## Adjusting the pressure to reach a set volume per atom in LaP (rock salt)

The aim was to find the pressure for which LaP (rock salt) has a volume per atom of 25.48 Å³, to a tolerance of 0.10 Å³. Calculations were carried out with rSCAN in GPAW. Runs are available at 0, 2, 4, 6 and 8 GPa and at no other settings.

The search started at 0 GPa, where the value obtained was 27.91 Å³. It is known that pressure lowers the volume per atom. With the current value too high, the search moved to 4 GPa, where the result was 26.60 Å³. A linear estimate based on the last two runs places the target near 7.4 GPa. We therefore calculated at 8 GPa, the closest available setting, and obtained 25.54 Å³. With this value inside the tolerance, the search was concluded.